We require a crystal, from 8 crystals of space group C2/c that contain nitrogen, whose effective electron mass is 0.38 mₑ (tolerance 0.04 mₑ). Each candidate is calculated in turn with VASP 6.6.1 at the PBE level. Earlier calculations give the following values of minimum direct gap for the candidates.

| candidate | minimum direct gap (eV) |
|---|---|
| Mg3Sc2N4 | 1.799 |
| ScGaInN3 | 1.555 |
| Mg3Al2N4 | 2.684 |
| Mg3Ga2N4 | 1.390 |
| Ca3Sc2N4 | 2.419 |
| Ca3Al2N4 | 2.537 |
| Ca3In2N4 | 0.843 |
| Ca3Ga2N4 | 1.917 |

The selection draws on earlier results for crystals of space group C2/c that contain nitrogen, in which a larger minimum direct gap has mostly been accompanied by a larger effective electron mass. We began with Ca3In2N4, which gives 0.16 mₑ. The value falls short of the target. We therefore moved to ScGaInN3, whose minimum direct gap is larger at 1.555 eV, and obtained 0.18 mₑ. Next comes Mg3Sc2N4, chosen for its larger minimum direct gap of 1.799 eV because the last result was too low, and it yields 0.36 mₑ. This is the crystal sought, and the search ends after three runs.